Target: a volume per atom of 14.978 Å³ for Pt7IrSi8 (Pm), within 0.050 Å³. The setting varied is biaxial strain in the (100) plane, and the volume per atom is calculated with r2SCAN using VASP. Runs are available only at -3, -1.5, 0, +1.5 and +3 %.

Starting at -1.5 % yields 14.710 Å³.

Current result: too low. It is known that stretching a crystal usually gives it more volume. That points to 0 %, which gives 14.951 Å³.

That is within tolerance of the target, so the search stops here.